Using VASP with PBE, we change the biaxial strain in the (001) plane for Si3Ge5Sn2 (Imm2) until its strain normal to the plane lies within 0.20 % of -0.70 %. Calculations are limited to the settings -2, -1, +1 and +2 %.

Starting point: +2 %, giving -1.51 %. The value so far is too low. Since a crystal that is stretched in a plane usually gets thinner across it, the next setting is -1 %, which gives 0.79 %. The linear estimate from the last two runs is about +0.9 %, so the next run is at +1 %, the closest available setting: -0.75 %. The result is close enough to -0.70 %, and the search ends here.